To find the pressure that gives Mo3Ge (Pm-3n) a density of 10.37 g/cm³ (within 0.01 g/cm³), we ran a series of LDA calculations in VASP. Only the settings 0, 1.5, 3, 4.5 and 6 GPa can be used here, so any value in between has to be judged from these runs.

At 0 GPa, the result is 10.26 g/cm³. At this point the result is too low. It is known that pressure raises the density. Following that, the next run uses 3 GPa, and the value there is 10.37 g/cm³. That result is close enough to the target, and the search ends.